This search looks for the strain along [0001] under uniaxial stress that brings the density of BP (wurtzite) to 3.037 g/cm³. A deviation of up to 0.005 g/cm³ is accepted. All runs use PBEsol in the unnamed code. Runs were possible only at the settings -3.6, -2.4, -1.2 and 0 %.

We begin at 0 %. The result is 3.005 g/cm³. The result so far is too low. It is known that stretching a crystal usually lowers its density. The next run therefore uses -2.4 %. It gives 3.070 g/cm³. Fitting a straight line to the last two runs points to about -1.2 %. We take -1.2 % as the nearest option. The result is 3.037 g/cm³. The search stops here. The setting -1.2 % yields 3.037 g/cm³, meeting the target after three runs.